This memo records a search for the biaxial strain in the (11-20) plane at which AlSb (wurtzite) reaches a mean nearest-neighbour distance of 2.7012 Å, give or take 0.0008 Å. All runs use PET-OMat-S in UPET 0.3.1. For this check, calculations are possible at -0.5, 0, +0.5 and +1 % only, and I cannot add intermediate settings.

A first calculation at 0 % yields 2.6955 Å. The value so far is too low. Since stretching a crystal usually moves its atoms apart, I moved to +0.5 %, which gave 2.6991 Å.

The straight line through the last two results meets the target at about +0.79 %. At +1 %, the closest setting, the result is 2.7030 Å. Conclusion: no available setting gives 2.7012 Å within tolerance. The results for +0.5 % and +1 %, which sit next to each other, fall on either side of it. +1 % comes closest with 2.7030 Å. Interpolating linearly between the two, I expect the target at about +0.77 %.